Using PBE calculations in CP2K, one crystal at a time, we look among 9 films with (10-10) faces that contain silicon for an electron affinity of 3.6 eV, within 0.1 eV.

The band gap of every candidate is already known from earlier calculations, and the values are collected in the following table.

```json
[
  {"candidate": "SiO2(10-10)", "crystal structure": "P3_121", "film": "15.9 Å", "band gap (eV)": 2.409},
  {"candidate": "SiC(10-10)", "crystal structure": "wurtzite", "film": "8.0 Å, H-capped", "band gap (eV)": 3.058},
  {"candidate": "SiGe(10-10)", "crystal structure": "wurtzite", "film": "16.9 Å, H-capped", "band gap (eV)": 0.692},
  {"candidate": "SiSnC2(10-10)", "crystal structure": "P6_3mc", "film": "5.8 Å", "band gap (eV)": 0.396},
  {"candidate": "SiGe3(10-10)", "crystal structure": "P6_3mc", "film": "10.4 Å, H-capped", "band gap (eV)": 0.767},
  {"candidate": "HfSiC2(10-10)", "crystal structure": "P6_3mc", "film": "8.8 Å", "band gap (eV)": 0.552},
  {"candidate": "Si(10-10)", "crystal structure": "P6_3/mmc", "film": "10.0 Å, H-capped", "band gap (eV)": 0.894},
  {"candidate": "HfSiO4(10-10)", "crystal structure": "P6_3mc", "film": "5.1 Å", "band gap (eV)": 4.671},
  {"candidate": "K2Si2Pb2O7(10-10)", "crystal structure": "P-3", "film": "9.9 Å", "band gap (eV)": 3.150}
]
```

For films with (10-10) faces that contain silicon, earlier results indicate that band gap and electron affinity mostly run against each other. A larger band gap tends to mean a smaller value of electron affinity, and we let this steer the search. Beginning with SiSnC2(10-10), we find 4.4 eV. The value lies above the target, so the next candidate should have a larger band gap. We take SiGe3(10-10), with 0.767 eV, and obtain 3.7 eV. So the answer is SiGe3(10-10), with 3.7 eV, found after two runs.